Our target is a band gap of 5.59 eV for NaNbO3 (R-3), with a tolerance of 0.01 eV. The setting we vary is the biaxial strain in the (0001) plane, and each run uses HSE06 in Quantum ESPRESSO 7.5. The crystal structures were relaxed beforehand with r2SCAN, a different method from the one used for these values. In this workflow the setting can take the values -2, -1, 0, +1 and +2 % and nothing in between.

At +2 %, the first calculation gives 5.50 eV. Since the first run already sat at one end of the range and fell short, the search can only continue in one direction. The next run uses +1 % and returns 5.59 eV. That is close enough to 5.59 eV to fall within the tolerance, and the search stops after two runs.